Target band gap in crystals that contain arsenic: a candidate search

Among 12 crystals that contain arsenic, one with a band gap of 1.354 eV (within 0.050 eV) is sought. Candidates are calculated one after the other with PBE+D3 in GPAW. Structural relaxation was done separately with PBE, and the relaxed structures were used as input.

For each candidate, the mean atomic mass is already available:

\begin{tabular}{lrr}
\hline
candidate & structure & mean atomic mass (u) \\
\hline
Al4GaInAs4P2 & Pmm2 & 54.51 \\
In2AsP & P-4m2 & 83.88 \\
AlInAsP & Pm & 61.92 \\
In4Sb3As & Amm2 & 112.44 \\
Ba2ZnBiAs & Ima2 & 124.79 \\
InAs & zinc blende & 94.87 \\
In3AsP2 & P3m1 & 80.22 \\
Al2AsP & Pm & 39.96 \\
Al2Ga4As3P3 & P-4m2 & 54.21 \\
GaAl3As4 & Pm & 56.29 \\
Al2Ga3Sb2As2P & Cm & 68.75 \\
BaCa2AsP & P4mm & 64.68 \\
\hline
\end{tabular}

The choice was guided by a trend seen in earlier results for crystals that contain arsenic: a higher mean atomic mass mostly comes with a smaller band gap. The first candidate is Ba2ZnBiAs, for which a band gap of 0.373 eV is obtained. The value is too low. A candidate with a lower mean atomic mass, In2AsP at 83.88 u, was calculated next and yields 0.000 eV. For In2AsP, the result went the wrong way despite its mean atomic mass. Other factors besides mean atomic mass clearly play a part, so further candidates are calculated. To bring the result up, Al2AsP was tried, having a lower mean atomic mass of 39.96 u. It gives 1.333 eV. This crystal meets the tolerance and is the one that was looked for.